# Searching crystals of space group P4/mmm that contain platinum for a target mean nearest-neighbour distance

Which of 12 crystals of space group P4/mmm that contain platinum has a mean nearest-neighbour distance of 2.519 Å, within 0.010 Å? We calculate the mean nearest-neighbour distance with PET-MAD-S 1.6 in UPET, one candidate after another. The table below lists the known mean atomic mass of every candidate.

| candidate | mean atomic mass (u) |
|---|---|
| Pt5PbSb | 186.34 |
| PdPt | 150.75 |
| Al4CuPt | 61.09 |
| NbPtMo2 | 119.97 |
| Ga2Pt | 111.51 |
| PtGe3TeSe3 | 97.19 |
| Al4PtRh | 67.65 |
| Al2PtRh | 87.99 |
| ZnCd2Pt | 121.32 |
| InPt5Pb | 185.35 |
| NbPtRu2 | 122.53 |
| InPt6P | 164.53 |

Among crystals of space group P4/mmm that contain platinum, a higher mean atomic mass mostly goes with a larger mean nearest-neighbour distance, according to earlier results. The search uses this to pick the next candidate.

1. The search starts at NbPtRu2, whose mean nearest-neighbour distance is 2.749 Å.
2. We continue with Al4CuPt, whose mean atomic mass is lower at 61.09 u, because the last result is too high. This yields 2.520 Å.

With this value within the tolerance, the search has found its crystal after two runs.